Question: at what volume per atom is the pressure of InP (zinc blende) equal to -1.5 GPa, within 0.3 GPa? Method: r2SCAN50 calculations with VASP. Only the settings 24.16, 25.167, 25.67, 25.771, 26.173 and 26.677 Å³ are available for runs.

Start with 25.67 Å³: the result is -2.3 GPa. The current value is too low. Since a smaller volume means a higher pressure, we choose 24.16 Å³, and the result is 2.7 GPa. Now the target is enclosed by the runs at 24.16 Å³ and 25.67 Å³. Between them we pick 25.167 Å³, which gives -1.0 GPa. Here the search ends without a match. The results for 25.167 Å³ and 25.67 Å³ bracket -1.5 GPa, but neither is close enough. The best available is 25.167 Å³, giving -1.0 GPa. Straight-line interpolation puts the target at about 25.36 Å³.